The question addressed here is at which share of Ge replaced by Ga the density of states near the Fermi level of Ni3Ge (Cu3Au type) reaches 1.06 states/eV per atom, within 0.02 states/eV per atom, and calculations with VASP at the PBEsol+SOC level are used to answer it. The geometries entering these calculations stem from an earlier relaxation with r2SCAN. In practice this question can only be addressed at 0, 33.3, 66.7 and 100 %, since these are the only settings at which runs are possible.

The search begins at 33.3 %, where the result is 0.92 states/eV per atom. The first value undershoots, and to learn which way to proceed a run at 66.7 % is added, which gives 0.99 states/eV per atom. Since the change so far is in the right sense but too small, the calculation is repeated further along at 100 % and yields 1.05 states/eV per atom. This value is within the tolerance of the target, so no further runs were needed, and the search was complete after three runs.